## Searching crystals of space group Pm-3m for a given maximum zone-centre phonon frequency without LO shift

We are looking among 14 crystals of space group Pm-3m for one with a maximum zone-centre phonon frequency without LO shift of 165.0 cm⁻¹, give or take 10.0 cm⁻¹. Each candidate is calculated separately with MACE-MPA-0 in MACE. Listed below is the known mean atomic mass for each of the candidates.

```
candidate  mean atomic mass (u)
Sr3SbN                     79.7
LaAl6                      43.0
Ba3PbS4                    93.4
Sr3GaO                     69.7
ZnFe3N                     49.4
ZrHf3N4                    85.3
Ca3SbN                     51.2
Ti3AuC                     70.5
CaAl6                      28.9
Sr3PN                      61.6
Ba3SbN                    109.6
VFe3N                      46.5
Zn3PbTe4                  114.2
Ti3InC                     54.1
```

Earlier results for crystals of space group Pm-3m show that those with a higher mean atomic mass mostly have a lower maximum zone-centre phonon frequency without LO shift. We use this to choose the next candidate.

Starting with Ti3AuC, we get 459.7 cm⁻¹. Too high, which points to a higher mean atomic mass. Zn3PbTe4, at 114.2 u, gives 136.6 cm⁻¹. From the last two results, a straight line gives a mean atomic mass of about 110.4 u. Closest among the rest is Ba3SbN at 109.6 u, which gives 82.5 cm⁻¹. Against the rule of thumb, Ba3SbN landed further from the target. The mean atomic mass clearly is not the whole story, so we keep going. Since that is too low, we choose Ba3PbS4, with a lower mean atomic mass of 93.4 u, and obtain 170.1 cm⁻¹. That matches the target 165.0 cm⁻¹ within the tolerance, so this is the crystal we wanted.